# Finding the biaxial strain in the (111) plane that gives LaFe4Sb12 (Im-3) a chosen mean nearest-neighbour distance

The question here is at which biaxial strain in the (111) plane the mean nearest-neighbour distance of LaFe4Sb12 (Im-3) reaches 2.5699 Å, within 0.0006 Å. I answered it with PBEsol calculations in VASP 6.6.1. We were limited to runs at 0, +0.75, +1.5 and +2.25 %.

A first run is made at +1.5 %. It gives 2.5736 Å. So far the result is too high. Since stretching a crystal usually moves its atoms apart, the next setting should be 0 %. The run with 0 % gives 2.5655 Å. Following a straight line through the last two points, the target lies near +0.81 %. The next run is therefore at +0.75 %. It gives 2.5696 Å. This is within the tolerance. The search is complete.

The table below lists all runs described above, in the order they were made.

```
strain (%)	mean nearest-neighbour distance (Å)
1.5	2.5736
0	2.5655
0.75	2.5696
```